At which biaxial strain in the (001) plane does the mean nearest-neighbour distance of Al4SbAs3 (P-43m) come to 2.511 Å, within 0.001 Å? This is determined with PBEsol in VASP 6.6.1. Calculations are available only at 0, +0.75, +1.5 and +2.25 %.

The first run, at 0 %, gives 2.499 Å. The value so far is too low. Since stretching a crystal usually moves its atoms apart, the next setting is +0.75 %, which gives 2.505 Å. From a straight line through the last two results, the target lies at about +1.50 %. We run at +1.5 %, the nearest setting available, and obtain 2.511 Å. This meets the target within tolerance, which ends the search.